Suppose we need the mean nearest-neighbour distance of TiTaGe2 (Amm2) to be 2.6489 Å, to within 0.0020 Å. At which thickness of a film with (010) faces does that happen? Calculations with PBE in GPAW can tell us. Keep in mind that runs can only be done at the following settings: 4.5, 6.1, 7.6 and 9.1 Å.

The first calculation, at 4.5 Å, gives 2.6160 Å. At this point the search has one direction open: the first run used an end setting and its value was too low. So 6.1 Å is next, and it gives 2.6274 Å.

We are moving the right way but have not arrived. A run further on, at 9.1 Å, gives 2.6629 Å. Since the results at 6.1 Å and 9.1 Å fall on either side of the target, 7.6 Å is a sensible next step. It gives 2.6501 Å. Here the result matches the target of 2.6489 Å within the tolerance, and the search ends.